Our question: at what biaxial strain in the (001) plane does the strain normal to the plane of Ga2TeSe (Fmmm) reach −0.44 %, within 0.05 %? We answer it with PBE calculations in GPAW. Our choice is limited to -1, -0.5, +0.5 and +1 %. Any other setting is outside what we can compute.

We begin with a run at −1 %. It returns 0.57 %. So far the value is too high. Since a crystal that is stretched in a plane usually gets thinner across it, the search moves to −0.5 %. That run gives 0.29 %.

From a straight line through the last two results, we expect the target near +0.80 %. The nearest setting on offer is +1 %. There we get −0.54 %. The runs at −0.5 % and +1 % sit on either side of the target. A setting between them is next: +0.5 %. It gives −0.28 %. So the available settings are not fine enough. The target of −0.44 % falls between the results for +0.5 % and +1 %, two neighbours, and both miss. The closer result is for +1 %: −0.54 %. A linear estimate places the target at about +0.81 %.